Finding the biaxial strain in the (0001) plane at which Li4GaIn3Se8 (R3m) reaches a target mean nearest-neighbour distance

At what biaxial strain in the (0001) plane does Li4GaIn3Se8 (R3m) reach a mean nearest-neighbour distance of 2.4853 Å, within 0.0009 Å? Calculations with PBE in GPAW can answer that, as follows. Of all the settings one might want, only -0.5, 0, +0.5 and +1 % can actually be computed.

I started at 0 %, which gives 2.4911 Å.

The value so far is too high. Since stretching a crystal usually moves its atoms apart, the next setting to try is -0.5 %, which gives 2.4853 Å. That is within tolerance of the target, so the search stops here.